This section searches 9 films with (001) faces for one with an electron affinity of 4.129 eV, within 0.100 eV, calculating one candidate at a time with PBEsol in GPAW.

From earlier calculations, the band gap of every candidate is already known, as listed below.

<table>
<tr><th>candidate</th><th>crystal structure</th><th>film</th><th>band gap (eV)</th></tr>
<tr><td>BaBr2(001)</td><td>Pnma</td><td>19.7 Å</td><td>4.2</td></tr>
<tr><td>RuSe2(001)</td><td>Pa-3</td><td>5.9 Å</td><td>0.5</td></tr>
<tr><td>HfO2(001)</td><td>–</td><td>8 Å, Hf at the surface</td><td>3.2</td></tr>
<tr><td>TiO2(001)</td><td>rutile</td><td>7.4 Å</td><td>1.6</td></tr>
<tr><td>Cs2KI3(001)</td><td>–</td><td>10 Å, Cs at the surface</td><td>3.8</td></tr>
<tr><td>Zr3Se2O4(001)</td><td>–</td><td>8 Å, Se at the surface</td><td>0.8</td></tr>
<tr><td>PbSO3(001)</td><td>Pnma</td><td>10.2 Å</td><td>3.4</td></tr>
<tr><td>CsAgCl2(001)</td><td>Cmcm</td><td>8.3 Å</td><td>2.7</td></tr>
<tr><td>HfTiTeO3(001)</td><td>–</td><td>7 Å, Te at the surface</td><td>0.5</td></tr>
</table>

In earlier results for films with (001) faces, those with a larger band gap were mostly the ones with a smaller electron affinity. This is used to pick the next candidate.

1. The search begins with HfTiTeO3(001), which gives 4.664 eV.
2. For Zr3Se2O4(001), chosen for its larger band gap of 0.8 eV after a result that was too high, the calculation gives 5.103 eV.
3. Contrary to the rule of thumb, the result for Zr3Se2O4(001) is further from the target. The band gap alone does not settle the matter, and the search proceeds. Since the result is too high, the next candidate has a larger band gap. TiO2(001), with 1.6 eV, gives 4.143 eV.

This is the crystal that was looked for, and the search ends here.